Finding the strain along [0001] under uniaxial stress that gives Al2GaAs2P (P3m1) the wanted volume per atom

At what strain along [0001] under uniaxial stress does Al2GaAs2P (P3m1) reach a volume per atom of 22.24 Å³, within 0.02 Å³? To find out, I run calculations with PET-MAD-S 1.6 in UPET. Runs are possible only at the following settings: -1.5, -0.75, 0, +0.75 and +1.5 %.

Starting at +0.75 %, the calculation gives 22.14 Å³.

So far the result is too low. It is known that stretching a crystal usually gives it more volume. That points to +1.5 % as the next setting, and it gives 22.24 Å³.

With this result inside the tolerance, the search is complete after two runs.